For Sc8P3I3 (C2/m), the strain along [001] under uniaxial stress is to be found at which the volume per atom comes to 23.783 Å³ ± 0.010 Å³. Each setting is calculated with PBE in the unnamed plane-wave code. Within this protocol, a run can be made at each of -1.5, -1, -0.5 and 0 %, and at no setting outside this list.

At −1.5 %, the starting point, the calculation gives 23.588 Å³. So far the result is too low. It is known that stretching a crystal usually gives it more volume. The search therefore continues with −0.5 %, and the calculation returns 23.735 Å³. From the last two results a linear estimate of −0.17 % follows. The nearest available setting to this is 0 %, which gives 23.788 Å³. The deviation from the target is now within the tolerance. The search therefore ends after three runs.